Among 8 crystals that contain barium, find one with a maximum zone-centre phonon frequency without LO shift of 774 cm⁻¹ (tolerance 20 cm⁻¹). Calculations: PBEsol in the unnamed plane-wave code, one candidate per run.

Each candidate's bulk modulus, from earlier calculations:

```
candidate           bulk modulus (GPa)
Ba2MgAs2 (Cmc2_1)                37.70
BaGa3Cu (I4mm)                   61.36
Ba2ScNbO6 (P4/mmm)              155.70
BaSrZr2O6 (Pmm2)                154.22
Ba2TaAlO6 (Fm-3m)               175.77
Ba2CaTi3O9 (P-3m1)              183.01
BaW2S6 (C2/m)                    48.63
BaF2 (P-62m)                     68.77
```

Earlier results for crystals that contain barium show that a higher bulk modulus mostly goes with a higher maximum zone-centre phonon frequency without LO shift, which guides the choice here.

1. The first candidate is BaF2, with a maximum zone-centre phonon frequency without LO shift of 346 cm⁻¹.
2. Fell short. Next, Ba2TaAlO6, whose bulk modulus is higher at 175.77 GPa, gives 780 cm⁻¹.

Ba2TaAlO6 does it, with 780 cm⁻¹ against the target of 774 cm⁻¹. Total: two runs.